**Finding the biaxial strain in the (0001) plane that gives BaCo2AsPO8 (R3) a target mean nearest-neighbour distance**

At which biaxial strain in the (0001) plane does the mean nearest-neighbour distance of BaCo2AsPO8 (R3) come to 1.799 Å, within 0.001 Å? To answer this, PBE calculations are run in VASP 6.6.1 at several settings. The set of settings for which runs can be carried out is fixed to -3, -2, -1 and 0 %.

At 0 %, the first calculation gives 1.803 Å.

The current result is too high. Since stretching a crystal usually moves its atoms apart, the next setting is chosen on the side that corrects this, which is −1 %. It gives 1.799 Å.

With this result inside the tolerance, the workflow stops, having used two runs in total.